Calculations with r2SCAN+D3(BJ) in the unnamed code are used to search 17 crystals that contain indium for an effective electron mass of 0.31 mₑ, within 0.01 mₑ. One candidate is calculated at a time.

Values of the minimum direct gap from earlier calculations are available for all candidates and are tabulated below.

```
candidate	structure	minimum direct gap (eV)
Ga3InSe4	P3m1	1.16
In4Te2SeS	P3m1	0.46
GaIn3Se3S	P3m1	0.96
ScInSe3	P3m1	1.55
InSe	P6_3/mmc	0.87
In8TeSe6S	Cm	0.83
Ga3InTe4	P3m1	0.87
In2SeS	R3m	1.01
AlGa2In3P6	Cm	1.55
Ga2InN3	I-4m2	1.07
GaInTeSe	P-6m2	0.73
Ga3In3TeSe5	Cm	1.00
InBiS3	R3m	1.52
ScGaIn2O6	R3	3.29
Sc2GaInO6	R3	4.05
GaIn5Se6	Cm	0.88
Al3Ga2InP6	P31m	2.13
```

Earlier results for crystals that contain indium show that those with a larger minimum direct gap mostly have a larger effective electron mass. This guides the choice of the next candidate. For In8TeSe6S, the first candidate, the calculated effective electron mass is 0.12 mₑ. The result lies below the target, so Al3Ga2InP6 is taken next because of its larger minimum direct gap of 2.13 eV. It gives 0.31 mₑ. This crystal meets the target of 0.31 mₑ within the tolerance and is the one sought.